## BaSrMgReO6 (F-43m): transverse strain as controlled by strain along [001] under uniaxial stress

The aim is to find the strain along [001] under uniaxial stress at which BaSrMgReO6 (F-43m) has a transverse strain of 0.481 % (tolerance 0.040 %). Calculations were run with PBE in VASP. The available settings are limited to -1.5, -0.75, +0.75 and +1.5 %.

Starting at +1.5 %, the value obtained is -0.425 %. It is known that a crystal that is stretched in one direction usually shrinks across it. As the value at this point was too low, -0.75 % was chosen next and returned 0.226 %. On a straight-line estimate the target falls at about -1.63 %, so the next run is at the nearest setting, -1.5 %. It gives 0.459 %. This meets the target within the tolerance, and the search finished after three runs.